PtAs2 (Pa-3): setting the formation energy by share of Pt replaced by Ni

Target: a formation energy of -0.36 eV/atom for PtAs2 (Pa-3), within 0.01 eV/atom. The setting varied is share of Pt replaced by Ni, and each run uses PET-OMat-S in UPET 0.3.1. No settings other than 0, 25, 50, 75 and 100 % are available for calculation.

First run: -0.24 eV/atom at 100 %. Too high at the first, end-of-range setting. That leaves settings on one side only. The next, 50 %, gives -0.36 eV/atom. This is within the tolerance, so the search ends.